At what biaxial strain in the (100) plane does the density of InCuW2O8 (C2/c) reach 8.17 g/cm³, to within 0.02 g/cm³? Calculations with PET-OMAD-S in UPET answer the question. The calculations can only be run at a fixed set of settings, however: -2.4, -1.2, 0, +1.2 and +2.4 %.

At 0 %, the starting point, the result is 8.09 g/cm³. So far the value is too low. Since stretching a crystal usually lowers its density, the next setting to try is -1.2 %, which gives 8.18 g/cm³. That is within the tolerance, so the search stops here.